Among 11 crystals that contain phosphorus, I looked for one with an estimated Vickers hardness of 3.7 GPa within 0.1 GPa, calculating the estimated Vickers hardness with GFN1-xTB in tblite 0.8.0 for one candidate at a time.

Earlier calculations provide the bulk modulus for each of the candidates. These values are collected in the table below.

```
candidate     structure  bulk modulus (GPa)
Al3Ga3AsP5           P1                  63
Al5InP6              Cm                  69
Al3BAs2P2          Pmm2                  84
In6P5N             P31m                  67
AlGa3In2AsP5         Cm                  70
AlGa2As2P            P1                  44
Al3As2P          P6_3mc                  68
Ga3InAsP3          P3m1                  69
Ga5As4P             I-4                  59
B4PN3              Amm2                 287
Al3GaIn2P6           Cm                  70
```

The choice of candidates was guided by earlier results for crystals that contain phosphorus, in which a higher bulk modulus was mostly accompanied by a higher estimated Vickers hardness. The search opened with Al3GaIn2P6, which yielded 5.0 GPa. The value exceeds the target. I therefore chose a candidate with a lower bulk modulus, namely Ga5As4P (59 GPa), and obtained 4.6 GPa. Since the result is above the target, the next candidate was AlGa2As2P, with a lower bulk modulus of 44 GPa. This gave 3.8 GPa. With this result inside the tolerance, I identified this crystal as the one sought.